Among 13 crystals of two elements, we look for a Debye temperature of 242 K, within 20 K. Calculations with MACE-MPA-0+D3(BJ) in MACE handle one candidate at a time. The following table shows the mean nearest-neighbour distance of each candidate. These values come from earlier calculations.

```
candidate          mean nearest-neighbour distance (Å)
BaSe (rock salt)                                3.3002
GeC (zinc blende)                               1.9893
HfO2 (fluorite)                                 2.1858
MgSe (wurtzite)                                 2.5665
HfO2 (P2_1/c)                                   2.0729
Sn3N4 (P6_3/m)                                  2.0356
RbF (rock salt)                                 2.8196
SiO2 (P3_121)                                   1.6240
Bi3Sb5 (R3m)                                    2.9546
AlN (wurtzite)                                  1.8896
SnO2 (rutile)                                   2.0743
InP (wurtzite)                                  2.5603
OsAs2 (Pnnm)                                    2.4314
```

Earlier results for crystals of two elements show a pattern. Those with a larger mean nearest-neighbour distance mostly have a lower Debye temperature. That helps steer the search.

We start with Sn3N4. The calculation gives 327 K. This is above the target. A candidate with a larger mean nearest-neighbour distance should help, and HfO2 (fluorite) has one, at 2.1858 Å. Its result is 496 K. The result for HfO2 (fluorite) moved away from the target, against the rule of thumb. So the mean nearest-neighbour distance is not all that counts. The search goes on. As the value is too high, I went on to RbF, whose mean nearest-neighbour distance of 2.8196 Å is larger. The calculation gives 220 K. This is below the target. A candidate with a smaller mean nearest-neighbour distance should help, and MgSe has one, at 2.5665 Å. Its result is 252 K. This crystal is the one the search was looking for.